Setting the in-plane stress of SiC (wurtzite) with the biaxial strain in the (0001) plane: a worked example

Our task concerns SiC (wurtzite). We look for the biaxial strain in the (0001) plane at which its in-plane stress is −5.20 GPa, within 0.60 GPa. The calculations use Tersoff and run in LAMMPS 22 Jul 2025. Keep in mind that only a few settings are available. They are -1, -0.5, +0.5 and +1 %.

Our starting point is −1 %. There the calculation gives −6.35 GPa.

The current value is too low. Here the physics helps, since more stretching needs more tensile stress. The next setting is therefore −0.5 %. It gives −3.11 GPa. Look at −1 % and −0.5 %. No other setting lies between them. The target of −5.20 GPa falls between their results. But both results miss the tolerance. So the search ends with −1 % as the closest, at −6.35 GPa. Drawing a straight line between the two results gives about −0.82 %.